Calculations with VASP 6.6.1, using r2SCAN+D3(BJ), are employed to determine the biaxial strain in the (100) plane at which the mean nearest-neighbour distance of PtSnSe4 (P2/m) equals 2.560 Å to within 0.001 Å. Calculations are, however, available only at -0.5, 0, +0.5 and +1 %, so the answer must be drawn from these settings alone.

We begin at 0 %, which gives 2.552 Å. +1 % is the setting taken next. The reasoning is straightforward: the value is at present too low, and stretching a crystal usually moves its atoms apart. At +1 % the calculation gives 2.560 Å. The result lies within the tolerance, so no further runs are needed.